Which of 12 crystals that contain tellurium reaches an effective hole mass of 0.251 mₑ, within 0.020 mₑ? Candidates are calculated one after another with PBEsol in VASP. Earlier calculations provide the following minimum direct gaps for the candidates.

```
candidate    structure  minimum direct gap (eV)
Mg3Ag2Te4        P-43m                    0.818
Cd4Te2SeS        P-42m                    0.419
TeSeO4            Ima2                    2.853
Zn2CdTeSe2        P3m1                    0.499
Zn5HgTe6            Pm                    0.719
ZnIn2Te4           I-4                    0.846
MgCd4Te3Se2      I-4m2                    0.709
CaAlInTe2S2         C2                    2.248
Cd4Te3Se          Pmm2                    0.470
KInTe2          I4/mcm                    1.137
Mg2HgTe2Se        Imm2                    0.941
AlAgTe2          P-4m2                    0.565
```

For crystals that contain tellurium, earlier results link a larger minimum direct gap to a larger effective hole mass in most cases. This trend guides which candidate comes next.

1. First run: Zn2CdTeSe2, giving 0.172 mₑ.
2. The result is below target. Next is MgCd4Te3Se2, with a larger minimum direct gap of 0.709 eV, giving 0.191 mₑ.
3. Estimating linearly, the target corresponds to a minimum direct gap of about 1.372 eV. KInTe2, at 1.137 eV, is run next and gives 0.571 mₑ.
4. Linear estimate: minimum direct gap near 0.777 eV. The nearest remaining candidate, Mg3Ag2Te4 at 0.818 eV, gives 0.204 mₑ.
5. A straight line through the last two results puts the target at a minimum direct gap of about 0.859 eV. Closest among those left is ZnIn2Te4 (0.846 eV), which gives 0.169 mₑ.
6. For ZnIn2Te4, the result departs from the target despite its minimum direct gap. The search goes on. To raise the value, Mg2HgTe2Se (minimum direct gap 0.941 eV, so larger) is tried: 0.262 mₑ.

That meets the target within the tolerance. This crystal is the one sought, and the search ends here.